To determine which of 8 crystals of space group P-3m1 has a minimum optical phonon frequency of 152.58 cm⁻¹ (tolerance 4.00 cm⁻¹), successive MEAM calculations were performed in LAMMPS 22 Jul 2025, one candidate at a time. The candidates and their known mean atomic masses are listed in the table below.

<table>
<tr><th>candidate</th><th>mean atomic mass (u)</th></tr>
<tr><td>Co2Cu</td><td>60</td></tr>
<tr><td>Ni2Pd</td><td>75</td></tr>
<tr><td>Al2Ni</td><td>38</td></tr>
<tr><td>Co3Pd</td><td>71</td></tr>
<tr><td>Fe3Co2Ni</td><td>57</td></tr>
<tr><td>CoCu2</td><td>62</td></tr>
<tr><td>NiPd5</td><td>98</td></tr>
<tr><td>MnFe2Ni9</td><td>58</td></tr>
</table>

In previous work on crystals of space group P-3m1, crystals with a higher mean atomic mass were found for the most part to have a lower minimum optical phonon frequency. This observation informed the order in which candidates were examined. We began with CoCu2, for which the minimum optical phonon frequency was calculated to be 107.04 cm⁻¹. With the result below the target, the search moved to Fe3Co2Ni, whose mean atomic mass is lower at 57 u, and obtained 149.94 cm⁻¹. As the value lies within the tolerance, this is the crystal sought, found after two runs.